Among 11 crystals of three elements, we are looking for an elastic constant C12 of 55.51 GPa, within 6.00 GPa, calculating one candidate after another with r2SCAN+rVV10 in VASP. Earlier calculations already give the volume per atom of each candidate, listed below.

| candidate | structure | volume per atom (Å³) |
|---|---|---|
| HfSeS | R3m | 23.6 |
| W3MoSe8 | P-6m2 | 20.8 |
| MoAsBr | R3m | 20.7 |
| Ga3As2P | I-4m2 | 21.7 |
| AlRu2Mo | Heusler | 14.0 |
| NiH2O2 | P-3m1 | 7.4 |
| SiSnC2 | P-6m2 | 17.0 |
| ZrGeN2 | R-3m | 12.9 |
| ReSeS | R3m | 19.0 |
| Bi2Te2Se | R-3m | 33.1 |
| PtSnS4 | P3m1 | 21.2 |

For crystals of three elements, past results suggest that a lower elastic constant C12 usually comes with a larger volume per atom. We pick candidates with that in mind.

We began with NiH2O2, whose elastic constant C12 comes out at 80.66 GPa. That is too high, so we moved to a crystal with a larger volume per atom: ZrGeN2, at 12.9 Å³. It gives 84.65 GPa. The rule of thumb did not hold for ZrGeN2, whose result is further from the target. Other factors besides the volume per atom play a part, so we keep going. To bring the value down to the target, we chose a crystal with a larger volume per atom, namely AlRu2Mo at 14.0 Å³. The result is 220.48 GPa. For AlRu2Mo the result moved away from the target, which shows that the volume per atom alone does not settle it. The search continues. To bring the value down to the target, we chose a crystal with a larger volume per atom, namely Bi2Te2Se at 33.1 Å³. The result is 19.95 GPa. Since we fell short, the next candidate is HfSeS, whose volume per atom is smaller at 23.6 Å³. It comes out at 52.83 GPa. This crystal meets the target of 55.51 GPa, which completes the search.